We search 8 crystals that contain strontium for a maximum zone-centre phonon frequency without LO shift of 199 cm⁻¹, within 9 cm⁻¹, calculating one candidate after another with PBE+D3(BJ) as implemented in CP2K 2026.2. The candidates and their known mean atomic mass are as follows.

| candidate | mean atomic mass (u) |
|---|---|
| SrS (rock salt) | 60 |
| Sr4GeBr4 (P-43m) | 83 |
| SrAl4 (I4/mmm) | 39 |
| SrO (rock salt) | 52 |
| SrGe2PbO6 (P4/mmm) | 54 |
| SrSeS (Cc) | 66 |
| SrAu2 (P6/mmm) | 161 |
| SrSnSe3 (P6_3/mmc) | 89 |

The choice is guided by earlier results for crystals that contain strontium: those whose mean atomic mass is higher mostly have a maximum zone-centre phonon frequency without LO shift that is lower. We begin with SrO, whose maximum zone-centre phonon frequency without LO shift comes out as 210 cm⁻¹. With the result above the target, we try SrGe2PbO6, whose mean atomic mass of 54 u is higher. Its result is 634 cm⁻¹. Here the trend fails: SrGe2PbO6 lands further from the target, so factors other than the mean atomic mass must play a part. The search goes on. With the result above the target, we try SrAu2, whose mean atomic mass of 161 u is higher. Its result is 128 cm⁻¹. The last result is too low, which points to a crystal with a lower mean atomic mass. For SrSnSe3, with 89 u, we get 201 cm⁻¹. This crystal fits the target of 199 cm⁻¹, which ends the search.